# Finding a crystal with a chosen minimum direct gap among crystals that contain antimony

Which of 12 crystals that contain antimony has a minimum direct gap of 0.9 eV, within 0.1 eV? We calculate the minimum direct gap with HSE06@PBE in GPAW 26.7.0, one candidate at a time. The crystal structures had been relaxed beforehand with PBEsol. The following table gives the known mean atomic mass for every candidate.

```json
[
  {"candidate": "Ga3SbAs2", "structure": "C2", "mean atomic mass (u)": 80},
  {"candidate": "Ba2LaSbO6", "structure": "R-3", "mean atomic mass (u)": 63},
  {"candidate": "K2NbSbO6", "structure": "Fm-3m", "mean atomic mass (u)": 39},
  {"candidate": "Ga4SbAsP2", "structure": "I-4", "mean atomic mass (u)": 67},
  {"candidate": "Ca2SbBr", "structure": "P-6m2", "mean atomic mass (u)": 70},
  {"candidate": "Sr2GaSbO6", "structure": "P4/mbm", "mean atomic mass (u)": 46},
  {"candidate": "NaAg2SbTe4", "structure": "I-42m", "mean atomic mass (u)": 109},
  {"candidate": "Zn3AuSbO6", "structure": "R-3c", "mean atomic mass (u)": 56},
  {"candidate": "Al7GaSb4As4", "structure": "Cm", "mean atomic mass (u)": 65},
  {"candidate": "GaPb2SbO6", "structure": "P4/mmm", "mean atomic mass (u)": 70},
  {"candidate": "LiSbS2", "structure": "R-3m", "mean atomic mass (u)": 48},
  {"candidate": "Rb3Sb", "structure": "Fm-3m", "mean atomic mass (u)": 95}
]
```

We can use what earlier results tell us about crystals that contain antimony. In these, the ones with a higher mean atomic mass mostly have a smaller minimum direct gap, and this steers the search.

1. First up is Ca2SbBr. Its minimum direct gap is 2.2 eV.
2. The value lies above the target, so we turn to Rb3Sb, whose mean atomic mass of 95 u is higher. It comes out at 1.4 eV.
3. Too high. The next candidate should have a higher mean atomic mass, so we pick NaAg2SbTe4, with 109 u, and get 0.8 eV.

This crystal matches the target of 0.9 eV, so the search ends after three runs.